Target: a volume per atom of 19.11 Å³ for In3Au5O4 (C2/m), within 0.01 Å³. To get there, the strain along [010] under uniaxial stress is changed and each run is calculated in VASP with PBEsol. We can set up runs at 0, +1, +2 and +3 % and at no other setting.

Beginning with 0 %, the value comes out at 19.04 Å³.

Current value too low. As stretching a crystal usually gives it more volume, +2 % is the setting to try now. It gives 19.11 Å³. This meets the target of 19.11 Å³. Search ends.